The question was at which share of Sn replaced by Ge the lattice parameter b of MgSn3O4 (Amm2) would reach 7.186 Å, within 0.040 Å, and we answered it with rVV10 calculations in VASP 6.6.1. Only the settings 0, 33.3, 66.7 and 100 % are admissible for the calculations.

Our first try was at 33.3 %, which came out at 7.376 Å.

The value was above the target, but a single point did not show the direction, so we tried 0 % next and got 7.692 Å.

The linear estimate from the last two runs put the target at about 53 %, so we went to 66.7 %, the nearest available setting. That gave 7.211 Å.

So we had hit the target within the tolerance and stopped.